### Tuning the density of La2AlFeO6 (P4/mmm) by pressure

The goal is a density of 7.36 g/cm³ for La2AlFeO6 (P4/mmm), within 0.03 g/cm³. We vary the pressure and calculate with PET-OMat-S in UPET. Calculations are available only at 0, 5, 10 and 20 GPa.

At 0 GPa, the result is 6.70 g/cm³.

Because pressure raises the density, a result that is too low points to 5 GPa. That setting gives 6.90 g/cm³.

The last two runs suggest, by a straight line, about 16.5 GPa. The closest setting we can use is 20 GPa. It yields 7.35 g/cm³.

It matches the target of 7.36 g/cm³ within the tolerance. No further runs are needed.

Below, the runs appear in the order in which they were carried out.

| pressure (GPa) | density (g/cm³) |
|---|---|
| 0 | 6.70 |
| 5 | 6.90 |
| 20 | 7.35 |